This section asks what strain along [11-20] under uniaxial stress brings the mean nearest-neighbour distance of MoSeS (P-6m2) to 2.473 Å. A tolerance of 0.001 Å applies, and the calculations use rev-vdW-DF2 in VASP 6.6.1. Calculations are available only at 0, +1, +2 and +3 %.

The search begins at +2 %, which yields 2.470 Å. The result lies below the target. A single run gives no direction, so the next run is at +3 %. This yields 2.467 Å. Fitting a straight line through the last two runs suggests about +1.0 %. At +1 %, the nearest available setting, the value is 2.473 Å. With this value the target is reached within the tolerance. The search is complete.